This part of the work searches over biaxial strain in the (001) plane for TiSiN2O (P2_1) until its density matches 2.76 g/cm³ to within 0.01 g/cm³, using PET-OMat-S calculations in UPET. We can carry out the calculations at 0, +1.5, +3 and +4.5 %, and at no other settings.

Starting from 0 %, we get 2.81 g/cm³. Our current value is too high, and stretching a crystal usually lowers its density. That tells us which side to search, so the next setting was +1.5 %, giving 2.76 g/cm³. With that inside the tolerance, we can stop. The search used two runs altogether.